The biaxial strain in its plane at which the film height of InGeBiTe4 (single layer) reaches 10.89 Å, within 0.01 Å, was determined from SevenNet-l3i5 calculations performed with SevenNet. Only the settings -1, -0.5, 0, +0.5 and +1 % could be sampled in the calculations.

The first calculation, performed at 0 %, yielded 10.76 Å. As the result fell short of the target and one run does not indicate the direction, a second calculation was performed at +1 %, yielding 10.65 Å.

The target is reached at about -1.18 % according to a straight line through the last two results. At -1 %, the closest available setting, 10.88 Å was found. The target of 10.89 Å is thus met within the tolerance, and the search was concluded after three runs.